Calculations with PBEsol, performed in VASP, are used to determine the share of Ga replaced by Al at which GaIr (CsCl type) attains a volume per atom of 13.465 Å³, to within 0.020 Å³. The set of settings at which calculations were possible is limited to 0, 25, 50, 75 and 100 %.

A first run is made at 0 %, giving 13.790 Å³. A value that is too high at an extreme setting leaves only one direction open. Accordingly, 25 % was examined next, and it gave 13.686 Å³. The last two results, joined by a straight line, indicate a setting of about 78 %. The next run uses the closest available value, 75 %, and gives 13.475 Å³. This value meets the target of 13.465 Å³ within the tolerance, so no further runs are required.